Among 13 films that contain phosphorus, one with a work function of 4.93 eV within 0.09 eV is sought. Candidates are calculated one after another using PBE in the unnamed code. The mean nearest-neighbour distance of every candidate is known from earlier calculations and is given in the following table.

\begin{tabular}{lrrr}
\hline
candidate & crystal structure & film & mean nearest-neighbour distance (Å) \\
\hline
Ta2AsP(010) & Imm2 & 5.1 Å & 2.5023 \\
TaNbP2(010) & Imm2 & 5.0 Å & 2.4611 \\
Cu2P2O7(110) & C2/m & 15.6 Å & 1.6126 \\
Li2AuP(0001) & P6\_3/mmc & 15.6 Å & 2.5260 \\
Sr4In2PN(010) & Amm2 & 7.9 Å & 2.7142 \\
InB3Sb2P2(11-20) & R3m & 5.6 Å & 2.1206 \\
NbCrP(001) & Pnma & 3.7 Å & 2.4031 \\
In2SbP(11-20) & R-3m & 6.0 Å & 2.7504 \\
NbPS(001) & Immm & 18.0 Å & 2.4688 \\
TaNbAsP(100) & Imm2 & 6.7 Å & 2.4937 \\
BaCaGa4P4(11-20) & P-3m1 & 5.9 Å & 2.4775 \\
HfTiSbP(11-20) & P6\_3mc & 7.5 Å & 2.5115 \\
NiPb3P4(100) & I-42m & 5.9 Å & 2.3999 \\
\hline
\end{tabular}

Among films that contain phosphorus, a larger mean nearest-neighbour distance has in earlier results mostly gone together with a smaller work function, and the selection follows this relation.

1. The first candidate is TaNbP2(010), with a work function of 4.65 eV.
2. The value lies below the target. The search therefore moves to NbCrP(001), with a smaller mean nearest-neighbour distance of 2.4031 Å, and obtains 4.12 eV.
3. Against the expected trend, NbCrP(001) gives a result further from the target. The mean nearest-neighbour distance is evidently not the only factor, and the search goes on. Since the result is too low, InB3Sb2P2(11-20) is chosen next for its smaller mean nearest-neighbour distance (2.1206 Å). Its calculation yields 4.98 eV.

The result matches the target of 4.93 eV within the tolerance, so this is the crystal that was looked for.